We search for the biaxial strain in the (001) plane that brings the mean nearest-neighbour distance of TaNbAl6 (C2/m) to 2.7191 Å. The tolerance is 0.0010 Å. All runs use PET-MAD-S 1.6 in UPET. We can run at 0, +1.2, +2.4 and +3.6 %. No other settings are possible.

The first run, at 0 %, gives 2.7088 Å. So far the result is too low. Since stretching a crystal usually moves its atoms apart, the next run uses +1.2 %. The result is 2.7184 Å. This result meets the target. The search stops after two runs.